## Adjusting pressure to reach a chosen minimum direct gap in Ta2O5 (C2/c)

Goal for Ta2O5 (C2/c): find the pressure that gives a minimum direct gap of 3.91 eV, to within 0.01 eV. Runs are done in VASP at the r2SCAN level. We can set up runs at 0, 2, 4 and 6 GPa and at no other setting.

Run 1, at 0 GPa, yields 3.79 eV.

With the first run at the end of the range and the result too low, the search can only go one way. 4 GPa comes next and gives 3.91 eV.

This meets the target of 3.91 eV. Search ends.